**Adjusting share of S replaced by Se to reach a chosen maximum zone-centre vibration frequency in PbS (rock salt)**

For PbS (rock salt), I searched for the share of S replaced by Se that brings the maximum zone-centre vibration frequency to 86 cm⁻¹ ± 1 cm⁻¹. All runs used PBE in VASP. My runs are restricted to a fixed set of settings, namely 0, 25, 50, 75 and 100 %.

The first run, at 0 %, gave 111 cm⁻¹.

Because the first result was too high at the extreme setting, only one side of the range is left to search. I took 50 % next and obtained 95 cm⁻¹.

From a straight line through the last two runs I expected the target near 78 %. The run at 75 %, the nearest setting, gave 88 cm⁻¹.

The value moved the right way, but not enough. The next run, at 100 %, gave 82 cm⁻¹.

This search stops without a setting that meets the tolerance. The target of 86 cm⁻¹ falls between the results of the adjacent settings 75 % and 100 %, and neither is close enough. The best available is 75 %, which gave 88 cm⁻¹. A linear estimate between them places the target at about 83 %.